# Screening films with (100) faces for a target ionisation energy

Among 11 films with (100) faces, we look for one whose ionisation energy is 4.495 eV, give or take 0.100 eV, using PW91 in VASP to calculate one candidate after another. Before these calculations, the crystal structures were relaxed with PBE.

Earlier calculations give the band gap of each candidate, as listed below.

| candidate | crystal structure | film | band gap (eV) |
|---|---|---|---|
| Ga2O3(100) | C2/m | 12.1 Å | 2.002 |
| Pb5Te2Se3(100) | C2/m | 6.5 Å | 0.358 |
| CdSO4(100) | Pmn2_1 | 9.9 Å | 2.767 |
| Na3HF2(100) | C2/m | 10.0 Å | 3.511 |
| In3Cu5O4(100) | P2 | 4.5 Å | 0.455 |
| Cs2Se3(100) | Cmc2_1 | 16.2 Å | 0.871 |
| MgSiN2(100) | Pna2_1 | 5.3 Å | 2.273 |
| Pb3SeS2(100) | C2/m | 12.9 Å | 1.006 |
| LaTi2TaO8(100) | I-4m2 | 7.1 Å | 3.095 |
| LaAlO3(100) | I4/mcm | 10.8 Å | 3.756 |
| BiSbSe3(100) | Pnma | 11.6 Å | 0.956 |

The search is guided by earlier results for films with (100) faces, in which a larger band gap usually came with a higher ionisation energy. We begin with Pb3SeS2(100). Its ionisation energy comes out as 4.646 eV. The value is above the target, so the next choice is Cs2Se3(100), with a smaller band gap of 0.871 eV, and it gives 4.449 eV. This crystal meets the target, and the search stops here.